The goal is a volume per atom of 25.9 Å³ for Ge2Sn2TeSe3 (Pm), with a tolerance of 0.1 Å³. We vary the share of Se replaced by S and calculate each case with rev-vdW-DF2 in Quantum ESPRESSO 7.5. Not every setting can be computed. The runs are limited to 0, 33.3, 66.7 and 100 %.

We start at 33.3 %. The result is 26.4 Å³. Too high. Since one run gives no direction, the next run is at 0 %, and it yields 27.0 Å³. Following the straight line through the last two runs leads to about 61 %. So the next run is at 66.7 %, which yields 25.9 Å³. This is within the tolerance of the target, so the search ends after three runs.